## The shear modulus of crystals of space group P2/m that contain platinum and the choice of a suitable crystal

Among 9 crystals of space group P2/m that contain platinum, one is sought whose shear modulus equals 86 GPa within 2 GPa. The candidates are calculated one after the other with MACE-MPA-0 in MACE.

Earlier calculations provide the formation energy for every candidate, as shown below.

```
candidate    formation energy (eV/atom)
CrNiPdPt                         0.0195
AlAgPt2W12                       0.0915
Al2CuPt                         -0.4914
CoNiPdPt                         0.0221
Pt3RhO8                         -0.6983
AlAgPt2Mo12                     -0.0120
Cu2PdPtO4                       -0.5014
Co4PdPt2Rh                       0.0170
CoCu2Pt                         -0.0128
```

Since earlier results for crystals of space group P2/m that contain platinum show that a higher formation energy mostly accompanies a higher shear modulus, this relation serves as a guide in choosing among the candidates. Starting with AlAgPt2W12, the calculated shear modulus is 93 GPa. Since the value is too high, a candidate with a lower formation energy is chosen, namely AlAgPt2Mo12 (-0.0120 eV/atom). The calculation gives 77 GPa. The last two results, joined by a straight line, point to a formation energy of about 0.0462 eV/atom. The nearest candidate left is CoNiPdPt (0.0221 eV/atom), which gives 87 GPa. As this agrees with the target value of 86 GPa within the tolerance, this crystal is the one sought.